We look for a crystal with a band gap of 4.75 eV within 0.20 eV among 10 crystals that contain lutetium. Each candidate gets its own LAK calculation in VASP. A relaxation with PBEsol provides the crystal structures used here.

Each candidate comes with a known mean atomic mass, listed below.

| candidate | structure | mean atomic mass (u) |
|---|---|---|
| LiLu4InS8 | F-43m | 77.0 |
| LuPO4 | I4_1/amd | 45.0 |
| Lu4ScAl2GaO12 | R3 | 53.0 |
| LuNbO4 | P-4m2 | 55.3 |
| LiLu4AlS8 | F-43m | 70.7 |
| LaLuTa2O8 | P2 | 67.0 |
| Lu2HgS4 | spinel | 97.0 |
| LuBi2 | Cmce | 197.6 |
| Lu2Y | R-3m | 146.3 |
| Lu2SO2 | P-3m1 | 82.8 |

Earlier results on crystals that contain lutetium guide the search. In that group, crystals whose mean atomic mass is higher mostly have a smaller band gap.

1. First we compute LiLu4AlS8 and find a band gap of 2.03 eV.
2. Too low, so we turn to a lower mean atomic mass and pick LuPO4 (45.0 u). The result is 6.90 eV.
3. Fitting a straight line to the last two results places the target at a mean atomic mass of about 56.3 u. LuNbO4, at 55.3 u, is the closest of those left, and its result is 2.30 eV.
4. A straight line through the last two results places the target at a mean atomic mass of about 49.8 u. Among the remaining candidates, Lu4ScAl2GaO12 comes nearest, with 53.0 u, and gives 4.80 eV.

That matches the target 4.75 eV within the tolerance, and the search stops at this crystal after four runs.